Finding a crystal with a chosen Debye temperature among crystals of space group Cmcm

Among 14 crystals of space group Cmcm, the aim is to find one whose Debye temperature is 149.7 K, within 20.0 K. Each candidate is calculated in turn with PBEsol using the unnamed code.

For each candidate, the mean nearest-neighbour distance is already known from earlier calculations:

\begin{tabular}{lr}
\hline
candidate & mean nearest-neighbour distance (Å) \\
\hline
Rh2W & 2.667 \\
ThRh & 2.851 \\
TiAl2O5 & 1.853 \\
V3Mo & 2.545 \\
ZrPb2 & 3.078 \\
YBiSeO2 & 2.445 \\
ScZnCu & 2.590 \\
Hf3AlC & 2.380 \\
Al2SnO5 & 1.885 \\
CaSeO4 & 1.767 \\
Ba2SrO3 & 2.604 \\
MgZr2O5 & 2.022 \\
Li2CrO4 & 1.747 \\
Ni2W & 2.513 \\
\hline
\end{tabular}

In earlier results for crystals of space group Cmcm, mean nearest-neighbour distance and Debye temperature have mostly moved in opposite directions, a larger mean nearest-neighbour distance going with a lower Debye temperature. This helps decide which candidate to try.

The calculation for Li2CrO4, the first candidate, gives 459.1 K.

That is too high, so a crystal with a larger mean nearest-neighbour distance comes next: V3Mo, whose mean nearest-neighbour distance is 2.545 Å. It gives 349.7 K.

To bring the value down, a crystal with a larger mean nearest-neighbour distance is chosen: ThRh, at 2.851 Å. It gives 159.5 K.

That matches the target of 149.7 K, and the search stops with this crystal.